I sought, among 10 crystals of two elements, a crystal with a maximum zone-centre phonon frequency without LO shift of 88.66 cm⁻¹ within 20.00 cm⁻¹. The maximum zone-centre phonon frequency without LO shift was computed with rev-vdW-DF2 in CP2K, one candidate at a time. The following table summarises the mean nearest-neighbour distance of each candidate, taken from calculations carried out earlier.

```
candidate           mean nearest-neighbour distance (Å)
SiO2 (I4/mcm)                                     1.668
AgW (CsCl type)                                   2.780
WTe2 (P6_3/mmc)                                   2.758
SiGe (zinc blende)                                2.427
Ti2Si (R-3m)                                      2.472
AlC (P6_3/mmc)                                    2.002
PtGe2 (fluorite)                                  2.647
InSn (Cmme)                                       3.280
ZrAg (P4/nmm)                                     2.915
CoSi2 (fluorite)                                  2.318
```

Among crystals of two elements, a larger mean nearest-neighbour distance has mostly gone together with a lower maximum zone-centre phonon frequency without LO shift in earlier results, and I let this guide my choice.

The search starts with AlC. Its maximum zone-centre phonon frequency without LO shift is 655.48 cm⁻¹.

The result is above the target. Moving to a larger mean nearest-neighbour distance, I took ZrAg, at 2.915 Å, which gives 207.07 cm⁻¹.

From the last two results, a linear estimate gives a mean nearest-neighbour distance of about 3.156 Å for the target. The candidate left with the closest mean nearest-neighbour distance is InSn (3.280 Å), and it gives 84.50 cm⁻¹.

This is the crystal I was looking for, so the search ends here, after three runs.